We look for the pressure at which the density of GeSb2Se4 (I-4m2) reaches 6.359 g/cm³, within 0.030 g/cm³, and answer this with LDA calculations in VASP. We restrict the search to 0, 2, 4 and 6 GPa, since the setup allows runs at these settings only.

Our first run uses 0 GPa and returns 6.015 g/cm³. The last run leaves the value too low. It is known that pressure raises the density. Accordingly, the next run takes 2 GPa, giving 6.202 g/cm³. The last two runs define a straight line that meets the target at roughly 3.7 GPa. We take 4 GPa, the nearest available setting, and obtain 6.374 g/cm³. The result matches 6.359 g/cm³ within the tolerance, and the search stops after three runs.